**Locating a crystal with a chosen density of states at the Fermi level among crystals of space group P-62m**

Among 16 crystals of space group P-62m, we look for one with a density of states at the Fermi level of 0.30 states/eV per atom, within 0.03 states/eV per atom, calculating the density of states at the Fermi level with PBE in VASP 6.6.1 for one candidate at a time.

Each candidate's mean nearest-neighbour distance is already available from earlier calculations, and we list these values here.

| candidate | mean nearest-neighbour distance (Å) |
|---|---|
| Ti3W3SiGe2 | 2.576 |
| Ni6Sn2P | 2.344 |
| Ni6Sn2C | 2.276 |
| RuMoSi | 2.460 |
| RuWSi | 2.450 |
| Ti6Si2B | 2.503 |
| Ni6Sn2B | 2.282 |
| Ni6Pb2B | 2.281 |
| Ti3Ni3SiGe2 | 2.459 |
| Ga2Ni6B | 2.263 |
| VRuSi | 2.463 |
| VN | 1.933 |
| AlNi6Sn2 | 2.458 |
| Ti3Co3SiGe2 | 2.448 |
| Mn3Co3AsP2 | 2.307 |
| Ti3Mo3SiGe2 | 2.573 |

Earlier work on crystals of space group P-62m shows that their mean nearest-neighbour distance and density of states at the Fermi level mostly rise together: a larger mean nearest-neighbour distance tends to mean a higher density of states at the Fermi level. This informs our choice. We begin with Mn3Co3AsP2, whose density of states at the Fermi level comes out at 0.50 states/eV per atom. Since the value is too high, the next candidate should have a smaller mean nearest-neighbour distance. We chose Ga2Ni6B, with 2.263 Å, and found 0.67 states/eV per atom. Against expectation, the value for Ga2Ni6B moved away from the target, so the mean nearest-neighbour distance is only part of the picture. We continue nonetheless. Since the value is too high, the next candidate should have a smaller mean nearest-neighbour distance. We chose VN, with 1.933 Å, and found 0.31 states/eV per atom. This meets the target of 0.30 states/eV per atom within the tolerance, so the search ends with this crystal.